# Looking through crystals of space group P2/m for the required minimum direct gap

The question is which of 10 crystals of space group P2/m has a minimum direct gap of 0.759 eV, within 0.070 eV. I answer it by calculating the candidates one after another with PBEsol in VASP 6.6.1.

Earlier calculations already provide the mean nearest-neighbour distance of each candidate. I list these values here.

| candidate | mean nearest-neighbour distance (Å) |
|---|---|
| HfTi2SiO8 | 1.893 |
| BaSrMg4Sb4 | 2.977 |
| ScGaInBN4 | 1.693 |
| Sc2InBN4 | 1.758 |
| HfSiSn2O8 | 1.947 |
| YGa2InN4 | 2.160 |
| BaSrP4O12 | 1.807 |
| Li4LaNbN4 | 2.036 |
| BaCaMg4Bi4 | 3.011 |
| AgAu7O4 | 2.055 |

To choose the next candidate, I relied on earlier results for crystals of space group P2/m: in these, a larger mean nearest-neighbour distance mostly comes with a smaller minimum direct gap. First I calculated YGa2InN4, and the minimum direct gap is 0.284 eV. The value is below the target. I therefore chose Li4LaNbN4, with its smaller mean nearest-neighbour distance of 2.036 Å, and got 0.934 eV. Drawing a straight line through the two latest results suggests a mean nearest-neighbour distance of roughly 2.069 Å. The closest remaining crystal is AgAu7O4, at 2.055 Å, which yields 0.721 eV. I therefore ended the search here, since this is the crystal I set out to find.